We have 15 crystals that contain bismuth and want one with a Debye temperature of 283.1 K, give or take 10.0 K. The Debye temperature is calculated with MACE-MPA-0, using MACE, for one crystal at a time.

The mean atomic mass of all candidates is known beforehand and is given in the table.

| candidate | structure | mean atomic mass (u) |
|---|---|---|
| K2AgBi | Cmcm | 99 |
| CuAg2Bi | P3m1 | 122 |
| InAu2BiO4 | P-3m1 | 98 |
| ScRuBi2O6 | R3 | 66 |
| NaTiSnBiO6 | R3 | 49 |
| Bi2SbAs5Te6 | Pm | 120 |
| GaBiO3 | C2/m | 65 |
| LaBi3O8 | Cm | 74 |
| NaLuBiI | P4/mmm | 133 |
| Bi4TeSeO4 | C2/m | 111 |
| Rb3K3Bi2 | P-6m2 | 99 |
| Sr2VBiO6 | P4/mmm | 53 |
| ScAlGaBiO6 | R3 | 45 |
| Al2Ga2Bi2S9 | Pbam | 60 |
| BaSrBi4O12 | P2/m | 70 |

For crystals that contain bismuth, earlier results give a useful rule: the mean atomic mass and the Debye temperature mostly move in opposite directions, so a higher mean atomic mass points to a lower Debye temperature. We let this guide the search. The first candidate is NaTiSnBiO6, and its Debye temperature comes out as 453.8 K. The result is above the target, so the next candidate should have a higher mean atomic mass. We take InAu2BiO4, whose mean atomic mass is 98 u, and get 213.6 K. A straight line through the last two results puts the target at a mean atomic mass of about 84 u. Of the candidates left, LaBi3O8 comes nearest, with 74 u, and it gives 283.0 K. This result agrees with 283.1 K within the tolerance, and the search ends with this crystal after three runs.